I look for the strain along [001] under uniaxial stress that gives Ti2NiPdSi4 (Pm) a volume per atom of 13.99 Å³, within 0.01 Å³. Method: PBEsol, run in GPAW. My choice is limited to 0, +1.2, +2.4 and +3.6 %.

Starting point 0 %. Result: 13.88 Å³. I need to correct a value that is too low. Given that stretching a crystal usually gives it more volume, the setting to try is +2.4 %. It yields 13.99 Å³. This result is within the tolerance, so no further runs are needed.